Aim: find the share of Sb replaced by Bi at which the Debye temperature of Cs5Sr2Sb3 (I4/mmm) reaches 119.13 K, within 0.90 K. Calculations with PET-OMat-S+D3(BJ) in UPET answer this. Calculations can be done at 0, 33.3, 66.7 and 100 % and at no other setting.

Run 1 is at 0 %. It gives 130.43 K.

Run 1 was at an end of the available range. The value was too high. The search continues on the one remaining side. Setting 33.3 % gives 124.72 K.

A linear estimate from the last two runs gives about 66 %. The run is made at 66.7 %, the nearest setting. Result: 118.82 K.

This lies within the tolerance. The search is complete after three runs.